Looking through crystals that contain cobalt for a given transverse speed of sound

The question is which of 11 crystals that contain cobalt has a transverse speed of sound of 3.26 km/s, within 0.04 km/s. I calculated the transverse speed of sound for one candidate at a time, with MACE-MPA-0 in MACE. Below is the mean atomic mass of each candidate, known before the search.

\begin{tabular}{lrr}
\hline
candidate & structure & mean atomic mass (u) \\
\hline
CoNiCu2 & Cmmm & 61.18 \\
Mn2CoNi & P4/mmm & 56.88 \\
TiTaNb2Co8 & R3m & 73.84 \\
CrCoO3 & R32 & 31.79 \\
Fe3Co2Ni6Pt & Pm & 69.39 \\
NbCoRuMo & Pmmm & 87.21 \\
Co3Pd2Si10 & C2/m & 44.70 \\
TiAlCo4 & F-43m & 51.76 \\
InCoNi2Sb & P3m1 & 82.58 \\
Mn2Co3Ni3 & P-4m2 & 57.84 \\
VCo2NiSi2 & P2\_1/m & 47.28 \\
\hline
\end{tabular}

Earlier results tell us something about crystals that contain cobalt. When the mean atomic mass is higher, the transverse speed of sound is mostly lower. I relied on that. The first candidate is TiTaNb2Co8. Its transverse speed of sound comes out as 2.74 km/s. The result is below the target. I moved to a crystal with a lower mean atomic mass, Mn2CoNi with 56.88 u. It comes out at 3.28 km/s. So this is the crystal that meets 3.26 km/s.